Finding the biaxial strain in the (001) plane that gives TaCo6W (P4/mmm) the density we want

We run VASP with PBEsol on TaCo6W (P4/mmm) and change the biaxial strain in the (001) plane until the density lands on 13.49 g/cm³, within 0.03 g/cm³. Here the calculations cover -3.6, -2.4, -1.2 and 0 % and no other settings.

The first run, at 0 %, gives 13.13 g/cm³. Right now we are too low. Here the physics helps: stretching a crystal usually lowers its density. That points us to −1.2 %, which gives 13.31 g/cm³.

We take a linear estimate through the last two runs: about −2.4 %. The nearest available setting, −2.4 %, gives 13.48 g/cm³. So −2.4 % is our answer, with 13.48 g/cm³. It takes three runs to get there.